The runs below seek the biaxial strain in the (001) plane at which SiO2 (rutile) has a density of 4.220 g/cm³, within 0.010 g/cm³. All of them were carried out with PBE in Quantum ESPRESSO. Runs can be carried out at -1.5, 0, +1.5 and +3 % and at no other settings.

The initial run is made at 0 % and gives 4.128 g/cm³. The value so far was too low, and since stretching a crystal usually lowers its density, the search moved to −1.5 %, which gave 4.221 g/cm³. With this the search was complete, since the result is within the tolerance.